The static permittivity across crystals that contain nitrogen and the search for a desired value

Which of 9 crystals that contain nitrogen attains a static permittivity of 12.3, within a tolerance of 1.0? Candidates are calculated in turn, at the r2SCAN level in the unnamed plane-wave code.

The minimum direct gap of every candidate is already known from previous calculations. The values are as follows.

```json
[
  {"candidate": "YAl2N3 (P3m1)", "minimum direct gap (eV)": 3.06},
  {"candidate": "Si2GeN4 (P1)", "minimum direct gap (eV)": 4.40},
  {"candidate": "Y2InN3 (P-3m1)", "minimum direct gap (eV)": 2.36},
  {"candidate": "ScAlGa2N4 (P-42m)", "minimum direct gap (eV)": 3.36},
  {"candidate": "GaN (wurtzite)", "minimum direct gap (eV)": 2.35},
  {"candidate": "Hf3N4 (I-43d)", "minimum direct gap (eV)": 2.32},
  {"candidate": "Si3N4 (Fd-3m)", "minimum direct gap (eV)": 4.05},
  {"candidate": "AlGaBN3 (P3m1)", "minimum direct gap (eV)": 3.82},
  {"candidate": "Si2N2O (Cmc2_1)", "minimum direct gap (eV)": 5.61}
]
```

Earlier results for crystals that contain nitrogen show that those with a larger minimum direct gap mostly have a lower static permittivity, and this guides the choice of candidate. For Si2N2O, the first crystal calculated, the static permittivity is 5.9. The value lies below the target, and Si2GeN4, whose minimum direct gap of 4.40 eV is smaller, is tried next. The result is 8.1. This is too low, so a crystal with a smaller minimum direct gap is taken next: Si3N4, whose minimum direct gap is 4.05 eV. It gives 12.0. This is the crystal that was looked for, and no further candidates need be examined.